For WMoB8 (C2/m), we search for the strain along [001] under uniaxial stress that gives a volume per atom of 8.421 Å³ within 0.009 Å³, calculating each setting with PBEsol in GPAW. Keep in mind that calculations are available only at -1.2, 0, +1.2 and +2.4 %, so the answer has to be one of these settings.

The calculation at +1.2 % comes out at 8.481 Å³. So far the result is too high. Recall that stretching a crystal usually gives it more volume. Following that, we try 0 % next and obtain 8.417 Å³. That is close enough to the target of 8.421 Å³, and the search ends after two runs. An interpolation between the calculated points puts the exact value of 8.421 Å³ at roughly +0.07 %.